### Identifying which of the crystals of four elements meets a set heat capacity at 300 K

Calculations with PBEsol in Quantum ESPRESSO 7.5 were run on one candidate at a time to find which of 10 crystals of four elements had a heat capacity at 300 K of 18.51 J/(K·mol of atoms), within 0.30 J/(K·mol of atoms).

Values of volume per atom for each candidate, taken from earlier calculations, were as follows.

```
candidate	structure	volume per atom (Å³)
LiMgCdPd	F-43m	16.39
Cs2NaScF6	Fm-3m	17.00
CaCdC2O6	R-3	11.81
Li2ZnCdAs2	P-4m2	18.55
Sr2CaSbN	P4/mmm	25.45
AlBPN	R3m	11.44
BaAgSF	P4/nmm	20.33
YScInN3	P3m1	12.63
AlBAsN	R3m	12.40
Ba2CuIO2	R-3m	27.09
```

In earlier results for crystals of four elements, a higher heat capacity at 300 K was mostly found where the volume per atom was larger. This trend guided the search.

The first calculation, for BaAgSF, gave 24.52 J/(K·mol of atoms). To bring the value down toward the target, AlBPN was taken next for its smaller volume per atom of 11.44 Å³. The result was 15.55 J/(K·mol of atoms). A straight line through the last two results put the target at a volume per atom of about 14.37 Å³. Of the remaining candidates, YScInN3 came nearest, with 12.63 Å³, and it gave 20.68 J/(K·mol of atoms). A straight line through the last two results gave about 12.13 Å³ for the volume per atom at the target. The candidate left closest to this was AlBAsN, at 12.40 Å³, and it gave 16.87 J/(K·mol of atoms). Outcome of the search: no match. Following the results and the rule used to choose candidates, the volume per atom of the wanted crystal was expected to lie between 12.40 Å³ and 12.63 Å³. No untried candidate was in that window. The closest value, 16.87 J/(K·mol of atoms), came from AlBAsN.